Target lattice parameter c for Ga2FeTe4 (P-42m): search over pressure

At which pressure does the lattice parameter c of Ga2FeTe4 (P-42m) come to 6.00 Å, within 0.02 Å? Calculations with PBE in Quantum ESPRESSO are used to answer this. Runs can be performed at 0, 1.5, 3 and 6 GPa, and at no other setting.

The search starts at 0 GPa, with a result of 6.11 Å.
It is known that pressure usually shortens the lattice parameters. As the value was too high, the search moved to 1.5 GPa, and the result was 6.00 Å.
The deviation from the target is within the tolerance. The search therefore ends.